The task is to find, among 10 crystals of three elements, a crystal whose minimum direct gap is 1.78 eV to within 0.05 eV. Each candidate is calculated in turn with optB88-vdW, using CP2K 2026.2. All calculations start from structures that were relaxed with r2SCAN+D3(BJ) in a previous step. To guide the choice, the table below lists the mean atomic mass of each candidate, which is already known.

```
candidate	mean atomic mass (u)
WAsBr (P6_3mc)	112.9
In2TeSe (Cm)	109.1
Ga5InTe6 (Cm)	102.4
Ga3InSe4 (Cm)	80.0
Sb2S2O (C2/m)	64.7
GaB3N4 (C2/m)	19.8
CaPbF4 (P4/nmm)	53.9
MoSeS (P-6m2)	69.0
HfSnS4 (P-3m1)	70.9
W2Se3S (Pmc2_1)	106.1
```

For crystals of three elements, earlier results suggest that a higher mean atomic mass mostly goes with a smaller minimum direct gap. This trend helps us decide which candidate to try next.

We start with W2Se3S, whose minimum direct gap comes out as 1.30 eV. That falls short of the target, so we move to Ga5InTe6, which has a lower mean atomic mass of 102.4 u. The calculation gives 0.89 eV. The rule of thumb fails for Ga5InTe6, whose result lies further from the target than before. The mean atomic mass alone does not settle the matter, and we carry on. Because the value is below the target, we look for a lower mean atomic mass and take Ga3InSe4 (80.0 u). Its result is 0.62 eV. The result for Ga3InSe4 moved away from the target, against the rule of thumb, so the mean atomic mass is not all that counts. We continue the search. Since we are below the target, the next candidate should have a lower mean atomic mass. We choose CaPbF4, whose mean atomic mass is 53.9 u, and get 4.33 eV. A straight line through the last two results puts the target at a mean atomic mass of about 71.8 u. Of the candidates left, HfSnS4 is closest, at 70.9 u. It gives 1.77 eV. That makes this crystal the one sought, and no further candidates need to be checked.